The aim is to find the biaxial strain in the (0001) plane at which WMo6 (R-3) has a mean nearest-neighbour distance of 2.680 Å (tolerance 0.004 Å). Calculations were run with PBEsol in VASP. The available settings are limited to -3, -2, -1 and 0 %.

Run 1 is at 0 % and gives 2.714 Å. It is known that stretching a crystal usually moves its atoms apart. As the value at this point was too high, -1 % was chosen next and returned 2.693 Å. Drawing a straight line through the last two results puts the target near -1.6 %. At -2 %, the nearest setting available, the value is 2.671 Å. The search ends without a match. The target of 2.680 Å lies between the results for -2 % and -1 %, which are neighbours among the available settings, yet both are outside the tolerance. -2 % comes closest with 2.671 Å. Interpolating linearly gives roughly -1.6 %.